Take Al4C3 (R-3m). We change its strain along [0001] under uniaxial stress until the transverse strain is 0.13 %, within 0.02 %. The calculations are PBE, done in VASP. There are runs at -2, -1, +1 and +2 %. Those are the only settings we can use.

Start with +1 %. The value comes out at −0.12 %.

The value came out too low. What we know is that a crystal that is stretched in one direction usually shrinks across it. So −2 % is the sensible next step. It gives 0.26 %.

Use the last two points for a linear estimate. That gives about −1.0 %. The available setting nearest to it is −1 %, with 0.12 %.

This is close enough to 0.13 %. We are done, after three runs.